The goal is a density of 5.989 g/cm³, within 0.200 g/cm³, found among 12 crystals of four elements. The density of each candidate is calculated in turn with SevenNet-l3i5 in SevenNet. The mean atomic mass of every candidate is already known and listed below.

| candidate | structure | mean atomic mass (u) |
|---|---|---|
| Zr2HfTiN4 | Cm | 58.10 |
| HfSi2Ge2C | P3m1 | 65.32 |
| WMo2TeO12 | P4 | 43.46 |
| Y5ScTa2O14 | C2/m | 48.88 |
| TiSn3Se4S4 | C2/m | 70.68 |
| KGdRu2O6 | P4/mmm | 49.45 |
| Sr2FeTeO6 | Fm-3m | 45.47 |
| Hf3Mo3Si2C4 | P-3m1 | 77.29 |
| TaGeSn2O8 | Pmm2 | 51.58 |
| Zn4Cu2AuRh | Pmmm | 86.06 |
| K4ZrHfF12 | C2 | 36.34 |
| YAgTeS | R3m | 89.11 |

Among crystals of four elements, a higher mean atomic mass has mostly gone with a higher density in earlier results. That guides the choice here.

1. First up is WMo2TeO12, with a density of 5.221 g/cm³.
2. Since the result is too low, we turn to KGdRu2O6, which has a higher mean atomic mass (49.45 u). It gives 6.640 g/cm³.
3. The linear estimate is a mean atomic mass of about 46.70 u. Sr2FeTeO6, whose mean atomic mass is 45.47 u, comes nearest and gives 5.646 g/cm³.
4. By a linear estimate, the target needs a mean atomic mass of about 46.84 u. Among the remaining crystals, Y5ScTa2O14 is closest at 48.88 u. Its result is 6.134 g/cm³.

That fits the target of 5.989 g/cm³. The crystal is found after four runs.